### Setting the biaxial strain in the (0001) plane for a target maximum zone-centre phonon frequency without LO shift in ZrTiN2 (P-6m2)

We look for the biaxial strain in the (0001) plane that gives ZrTiN2 (P-6m2) a maximum zone-centre phonon frequency without LO shift of 676.2 cm⁻¹, within 0.6 cm⁻¹, using PBEsol calculations in VASP. The available runs cover -1.5, -0.75, 0, +0.75 and +1.5 % and nothing in between.

The first run, at 0 %, gives 679.8 cm⁻¹.

That is too high, and a single run does not show which way to go, so a second run follows at −0.75 %. It gives 682.7 cm⁻¹.

A linear estimate based on the last two runs lands at about +0.93 %, so the next run uses +0.75 %, the nearest available setting. It gives 676.0 cm⁻¹.

This result falls inside the tolerance, and the search stops here.